Screening films that contain arsenic for a target electron affinity

We have 12 films that contain arsenic. We want one with an electron affinity of 4.135 eV, give or take 0.030 eV. Each candidate is calculated in turn, using PBEsol in GPAW.

Each candidate's band gap is known from earlier calculations. The table lists them.

```
candidate       crystal structure    film  band gap (eV)
AlIn2As3(100)                Imm2   6.3 Å            0.4
Al2InAsP2(010)               Imm2  12.0 Å            0.7
In6SbAs5(010)                  Cm  13.1 Å            0.5
MgSiAs2(11-20)               P3m1  10.1 Å            0.4
LiAsSe2(110)                 C2/m   5.4 Å            0.4
InAs(10-10)              wurtzite   7.4 Å            0.8
Al2GaAs3(100)                Imm2   8.0 Å            1.0
Al5As3P2(010)                  Cm   5.9 Å            0.3
Ga3SbAsP(010)                  Cm   8.1 Å            0.9
MgGeAs2(010)               Pna2_1   4.2 Å            1.3
Al6SbAsP4(010)                 Cm  11.9 Å            0.6
Al2InAs3(100)               I-4m2   4.1 Å            1.6
```

Among films that contain arsenic, a larger band gap mostly goes with a smaller electron affinity. This guides our choice.

1. The first candidate is AlIn2As3(100). Its electron affinity comes out at 4.728 eV.
2. Above the target, so the next candidate should have a larger band gap. Al2GaAs3(100), at 1.0 eV, gives 4.246 eV.
3. Since the value exceeds the target, the next candidate should have a larger band gap. This is MgGeAs2(010), at 1.3 eV, which yields 4.120 eV.

That is our crystal. In total we made three runs.